# Screening crystals that contain oxygen by density of states near the Fermi level

We calculate the density of states near the Fermi level of 11 crystals that contain oxygen one by one with PBE in Quantum ESPRESSO until one reaches 0.262 states/eV per atom within 0.020 states/eV per atom. The following table collects the volume per atom of the candidates from earlier calculations.

| candidate | structure | volume per atom (Å³) |
|---|---|---|
| CaOsO3 | I4/mcm | 12.0 |
| Ba2NbFeO6 | Pmm2 | 13.8 |
| NaTiO2 | R-3m | 10.8 |
| Ba2ZrNbO6 | P4/mmm | 14.6 |
| TiIn3O6 | R3 | 12.7 |
| BaSrNb2O6 | P4/mmm | 13.7 |
| VRuO3 | R3c | 10.1 |
| AlGaHg2O4 | P-3m1 | 13.1 |
| Ca2TiRuO6 | I4/m | 11.6 |
| CoO | P4_2/mmc | 9.7 |
| LaCoO3 | cubic perovskite | 11.3 |

The search relies on earlier results for crystals that contain oxygen, in which a larger volume per atom mostly comes with a lower density of states near the Fermi level. First we calculate Ba2NbFeO6 and obtain 0.224 states/eV per atom. The result is too low, so we move to a crystal with a smaller volume per atom: AlGaHg2O4, with 13.1 Å³. It gives 0.460 states/eV per atom. A linear estimate from the last two results suggests a volume per atom of roughly 13.7 Å³. The closest remaining candidate is BaSrNb2O6, with 13.7 Å³, whose calculation yielded 0.256 states/eV per atom. This crystal is the one the search looks for, so it ends here.